We want the volume per atom of Ge13Pb3 (P3m1) to come to 26.5 Å³, within 0.1 Å³, by changing the pressure. Calculations with PBE in the unnamed code show when it does. Keep in mind that runs can be done at 0, 1, 2 and 4 GPa and nowhere in between.

A first run at 0 GPa gives 27.3 Å³. The current value is too high. Since pressure lowers the volume per atom, we choose 1 GPa, and the result is 26.7 Å³. The result moved toward the target but did not reach it. Going further, to 2 GPa, gives 26.2 Å³. The target 26.5 Å³ falls between the results of the neighbouring settings 1 GPa and 2 GPa. Both are outside the tolerance, so no setting succeeds. The nearest is 1 GPa with 26.7 Å³, and a line through both results crosses the target at roughly 1.4 GPa.

The table below lists all runs described above, in the order in which they were made.

| pressure (GPa) | volume per atom (Å³) |
|---|---|
| 0 | 27.3 |
| 1 | 26.7 |
| 2 | 26.2 |